**Matching a target band gap within crystals of space group I-4m2**

Goal: one of 13 crystals of space group I-4m2 with a band gap of 2.648 eV, within 0.100 eV. Candidates are calculated singly with PBE in Quantum ESPRESSO 7.5. The geometries come from a prior relaxation carried out with PBEsol. The candidates and their known mean atomic mass are as follows.

| candidate | mean atomic mass (u) |
|---|---|
| Mo3Ge5Sn2 | 88.8 |
| Hf2SiSnO8 | 52.6 |
| Ta2Nb2SiN2 | 86.3 |
| ZrSnO4 | 45.7 |
| Zn3Se2S | 64.4 |
| LuTaSi2O8 | 45.0 |
| HfNbO4 | 55.9 |
| Zr2HfAlN4 | 55.5 |
| Si3GeSn2 | 65.7 |
| ZrTi2WC4 | 52.4 |
| Al5SbAs2P2 | 46.8 |
| Zr2HfNbN4 | 63.7 |
| ScTaO4 | 48.3 |

In earlier results for crystals of space group I-4m2, the band gap mostly went down when the mean atomic mass went up. This guides the search.

First I calculate ZrTi2WC4 and get 0.000 eV.

Since this falls short, the next candidate should have a lower mean atomic mass. I choose LuTaSi2O8, at 45.0 u, and get 3.642 eV.

Drawing a straight line through the last two points, I expect the target near a mean atomic mass of 47.0 u. I take Al5SbAs2P2, at 46.8 u the nearest one left, and get 0.962 eV.

Below the target. A crystal with a lower mean atomic mass comes next, ZrSnO4 with 45.7 u, giving 3.274 eV.

I did not find a suitable crystal. Based on the results and the guiding rule, the target of 2.648 eV calls for a mean atomic mass between 45.7 u and 46.8 u, and the candidates not yet computed all lie outside that range. Over four runs, the closest result was for ZrSnO4, with 3.274 eV.